Using GPAW with HSE06@PBE, the band gap is calculated for one of 13 crystals that contain sulfur after another, until one comes within 0.10 eV of 1.91 eV. The crystal structures were relaxed with PBEsol before these calculations. To guide the choice, the mean atomic mass is known for all candidates:

| candidate | structure | mean atomic mass (u) |
|---|---|---|
| Mg3CdSe2S2 | P3m1 | 50.9 |
| GaAgSeS | Cc | 72.2 |
| Sr4S3O | Pm-3m | 57.8 |
| Zr2Se3S | C2 | 75.2 |
| Sn6SeS5 | P-3m1 | 79.3 |
| Nb2ZnCdS7 | C2 | 53.5 |
| NaHS | P2_1/m | 18.7 |
| MgHg2S3 | I-4m2 | 86.9 |
| Na3LuY2S6 | C2/m | 51.2 |
| AlGa3S6 | R3 | 42.9 |
| AlPS4 | I-4 | 31.0 |
| Be2CdHgS4 | P3m1 | 57.4 |
| Cd4Te2SeS | Amm2 | 102.0 |

As a guide, earlier results show that crystals that contain sulfur with a higher mean atomic mass mostly have a smaller band gap.

The first crystal calculated is GaAgSeS. Its band gap is 1.61 eV.

Too low. Moving to a lower mean atomic mass, the next choice is Be2CdHgS4 (57.4 u), which yields 1.90 eV.

So this is the crystal in question, and the search stops after two runs.